An electron affinity of 3.959 eV, within 0.030 eV, is the target. The 11 candidates are sheets that contain tellurium, and each is calculated individually with HSEsol in VASP. Structural relaxation preceded these calculations and was done with PBE+D3(BJ).

Earlier calculations give the band gap of every candidate. These values are collected in the table below.

```
candidate,form,band gap (eV)
CrGeTe3,2 layers,0.908
Cr2SiGeTe6,single layer,1.085
Ga4TeSe3,2 layers,1.899
Bi2Te3,"parallel, Te over a deeper Te",0.844
Sb2TeSe2,2 layers,0.688
BiSb3Te6,2 layers,0.625
Bi3SbTe6,2 layers,0.752
Sb2Te2O,single layer,1.394
BiSbTeSe2,2 layers,0.833
GaTe,"turned 180°, Te over Ga",1.356
Sb2Te3,2 layers,0.838
```

Earlier results for sheets that contain tellurium point to a relation between band gap and electron affinity. A larger band gap mostly comes with a smaller electron affinity. The search is guided by this relation. The first candidate is Sb2Te2O. Its electron affinity comes out as 3.667 eV. Being below the target, this calls for a candidate with a smaller band gap. Cr2SiGeTe6, at 1.085 eV, gives 4.201 eV. A straight line through the last two points indicates a band gap of about 1.225 eV, and GaTe, whose band gap of 1.356 eV is the nearest among the rest, returns 3.947 eV. The result meets the target of 3.959 eV within the tolerance. This crystal is the one sought, and the search ends after three runs.